The question for RuW7 (Im-3m) is which strain along [111] under uniaxial stress gives a transverse strain of -0.5 % within 0.1 %. Runs with PBEsol in VASP settle it. The setting can take the values -1.6, -0.8, +0.8 and +1.6 %, and runs at intermediate settings are not possible.

We start at +0.8 % and obtain -0.2 %. The value so far is too high. Since a crystal that is stretched in one direction usually shrinks across it, the next run moves to +1.6 %. It gives -0.5 %. With this, the target is met and the search is complete.